### Finding a target net spin moment per atom among crystals that contain aluminium

We look for a crystal with a net spin moment per atom of 0.64 μB within 0.04 μB among 11 crystals that contain aluminium. Each candidate gets its own r2SCAN calculation in the unnamed plane-wave code. The calculations start from structures already relaxed with PBE.

The table below lists the density of states near the Fermi level for each candidate, taken from earlier calculations.

| candidate | structure | DOS within 0.2 eV of the Fermi level (states/eV per atom) |
|---|---|---|
| MnCrAlSb | P2_1 | 0.551 |
| CrAlCuSb | P2_1 | 0.473 |
| TiAl2Ni | I4/mmm | 0.637 |
| MnAl2Cu | P4/mmm | 0.383 |
| TiAl2CoPt2 | Amm2 | 0.506 |
| Al2CoB6 | R-3m | 0.204 |
| Al2FeB6 | R-3m | 0.188 |
| Al2CoIr | P4/mmm | 0.227 |
| Mn2AlAs | P2_1 | 0.506 |
| Al2CoRh | P4/mmm | 0.269 |
| MnAl2Ag | P4/mmm | 0.361 |

For crystals that contain aluminium, earlier results link a higher density of states near the Fermi level mostly to a larger net spin moment per atom. We pick candidates with this in mind.

First we compute MnAl2Cu and find a net spin moment per atom of 0.69 μB.

That is too high, so we take a crystal with a lower density of states near the Fermi level: MnAl2Ag, with 0.361 states/eV per atom. It gives 0.67 μB.

The result satisfies the target 0.64 μB, so the search ends here. It takes two runs.